For K2SnPbBr6 (P4/mmm), which pressure gives a mean nearest-neighbour distance of 3.1339 Å? A result within 0.0040 Å counts. We find out with PBE in the unnamed plane-wave code. Pick from 0, 0.5, 1 and 2 GPa. Those are the only settings we can run.

At 2 GPa, the first run gives 3.0965 Å.

The last value was too low. Since pressure usually brings the atoms closer together, the right move is toward 1 GPa. The result there is 3.1351 Å. That is within the tolerance, so the search stops here.